Screening crystals of space group Pm that contain nitrogen for a target Young's modulus

The aim is to find which of 11 crystals of space group Pm that contain nitrogen has a Young's modulus of 111 GPa, to within 6 GPa. The Young's modulus is calculated for one candidate at a time with PET-OMat-S in UPET 0.3.1.

Previously calculated values of the volume per atom are as follows for each candidate.

| candidate | volume per atom (Å³) |
|---|---|
| ScGa2InN4 | 13.5 |
| YAlGa2N4 | 13.0 |
| Ga4SbAs2N | 21.6 |
| Hf5WMo2N8 | 11.2 |
| Ga5As2P2N | 19.9 |
| Sc4AlGaIn4N10 | 11.7 |
| Al2Ga2SbN3 | 14.8 |
| Sc3Al3In2N8 | 13.3 |
| Al3GaP2N2 | 15.2 |
| AlIn2PN2 | 16.9 |
| TaNb3P2N2 | 13.8 |

Candidates are picked using a trend seen in earlier results for crystals of space group Pm that contain nitrogen, where a larger volume per atom mostly goes with a lower Young's modulus.

ScGa2InN4 is tried first and gives 177 GPa. As the result is too high, the search moves to a larger volume per atom, choosing Al3GaP2N2 (15.2 Å³). This gives 167 GPa. Too high, so Ga5As2P2N is chosen next for its larger volume per atom of 19.9 Å³. Its result is 112 GPa. With this result the crystal sought has been found, and the search ends.